## Setting the volume per atom of SnSeS (P6_3mc) by biaxial strain in the (0001) plane

The aim here is to find the biaxial strain in the (0001) plane at which SnSeS (P6_3mc) has a volume per atom of 25.047 Å³, give or take 0.040 Å³. Each run uses rev-vdW-DF2 in VASP 6.6.1. For this, the options are 0, +1, +2 and +3 %, with nothing outside that list.

The search opens with a run at +2 %. The result is 25.335 Å³. So far the result is too high, and stretching a crystal usually gives it more volume. That points to +1 %, and the run there gives 25.068 Å³. Close enough to 25.047 Å³, so no further runs are needed.